For SrLaCuO4 (I4mm), where does the strain normal to the plane hit 3.9 %, to within 0.3 %, as we vary the biaxial strain in the (001) plane? We find out with PET-MAD-S 1.6 in UPET. What we have to work with is a fixed set of settings, namely -3, -1.5, +1.5 and +3 %.

The first run is at +1.5 %, and it comes out at -1.5 %. What we have so far is too low. Physics helps here: a crystal that is stretched in a plane usually gets thinner across it. Following that, the next setting is -3 %, and it gives 4.0 %. So we have hit the target of 3.9 % within the tolerance, and it took two runs in total. For exactly 3.9 %, interpolation between the runs gives about -2.92 %.